At which biaxial strain in the (111) plane would the volume per atom of BeTe (zinc blende) come to 22.3 Å³, within 0.1 Å³? We answered this with HSE06 runs in the unnamed code. The search was limited to the settings for which runs were possible, namely -0.8, 0, +0.8 and +1.6 %.

At +1.6 %, the first result was 22.9 Å³. 0 % came next and gave 22.3 Å³. It was chosen because the value had been too high and stretching a crystal usually gives it more volume. This was within the tolerance, and the search ended after two runs.